The question addressed here is at which biaxial strain in the (001) plane the strain normal to the plane of In4SbAsP2 (P-4m2) comes to -1.2 % within 0.2 %. Calculations with PBEsol in VASP provide the answer. Runs can be carried out at -1.5, -0.75, +0.75 and +1.5 %, and at no other setting.

At +1.5 %, the initial run gives -1.7 %.

Physical reasoning fixes the next step. The present value is too low, and a crystal that is stretched in a plane usually gets thinner across it, so the search continues with -0.75 %, giving 0.8 %.

The last two runs, joined by a straight line, point to roughly +1.05 %. At +0.75 %, the closest setting that can be used, the result is -0.8 %.

The search concludes without success. The target of -1.2 % lies between the values for the adjacent settings +0.75 % and +1.5 %, and both miss it by more than the tolerance. The closer value, -0.8 %, belongs to +0.75 %. A linear estimate puts the required setting at about +1.08 %.